This entry records a search for the strain along [100] under uniaxial stress at which MnAlFeAs (P2_1) has a density of 6.71 g/cm³, to within 0.01 g/cm³. All runs use PET-OMat-S in UPET. Only the settings -1, 0, +1 and +2 % were available for the calculations.

A first calculation was made at +2 %. It gave 6.69 g/cm³. Given that stretching a crystal usually lowers its density, a value that is too low indicates on which side the next setting should lie. Accordingly, +1 % was chosen and gave 6.72 g/cm³. The target is thus met within the tolerance, and the search concludes. Interpolation between the runs places exactly 6.71 g/cm³ near +1.33 %.